Searching films that contain hafnium for a target density of states near the Fermi level

Which of 13 films that contain hafnium has a density of states near the Fermi level of 0.64 states/eV per atom, within 0.03 states/eV per atom? The density of states near the Fermi level is calculated for one candidate at a time with PBEsol in SIESTA. The candidates and their mean nearest-neighbour distances, as found in earlier calculations, are these:

| candidate | crystal structure | film | mean nearest-neighbour distance (Å) |
|---|---|---|---|
| HfGaNi2As(100) | I4mm | 3.8 Å | 2.31 |
| HfCo(110) | – | 9 Å, Hf at the surface | 2.57 |
| ZrHfNi2(010) | – | 10 Å, Hf at the surface | 2.59 |
| HfCu2P2(10-11) | P-3m1 | 8.6 Å | 2.33 |
| HfAlRu2(110) | – | 9 Å, Al at the surface | 2.61 |
| HfMoP2(010) | Imm2 | 6.8 Å | 2.49 |
| Hf3Ti2Nb4(100) | – | 7 Å, Nb at the surface | 2.76 |
| Zr2HfNi3(010) | – | 15 Å, Hf at the surface | 2.60 |
| HfSn2(0001) | – | 13 Å, Sn at the surface | 2.95 |
| Hf2In5(100) | P4/mbm | 10.2 Å | 2.95 |
| ZrHfRu2(110) | – | 9 Å, Zr at the surface | 2.72 |
| ScHf2(11-20) | – | 10 Å, Sc at the surface | 3.01 |
| ZrHf3(10-10) | – | 11 Å, Zr at the surface | 3.09 |

The choice of candidate follows a pattern seen earlier for films that contain hafnium. Where the mean nearest-neighbour distance is larger, the density of states near the Fermi level is mostly higher as well.

The calculation for Hf2In5(100), the first candidate, gives 0.70 states/eV per atom. The last value is too high. A smaller mean nearest-neighbour distance points to Hf3Ti2Nb4(100), at 2.76 Å, which gives 1.51 states/eV per atom. Against the rule of thumb, Hf3Ti2Nb4(100) lies further from the target. Other factors than the mean nearest-neighbour distance play a part, and we go on. To lower the result, we choose HfGaNi2As(100), whose mean nearest-neighbour distance of 2.31 Å is smaller. The calculation gives 0.60 states/eV per atom. A straight line through the last two results puts the target at a mean nearest-neighbour distance of about 2.33 Å. Of the remaining candidates, HfCu2P2(10-11) comes nearest, with 2.33 Å, and it gives 0.43 states/eV per atom. The calculation for HfCu2P2(10-11) moved away from the target. The mean nearest-neighbour distance is therefore not the only guide, but the search goes on. Since the value falls short of the target, HfMoP2(010) follows, with a larger mean nearest-neighbour distance of 2.49 Å. It yields 0.65 states/eV per atom. The result for HfMoP2(010), 0.65 states/eV per atom, meets the target of 0.64 states/eV per atom after five runs.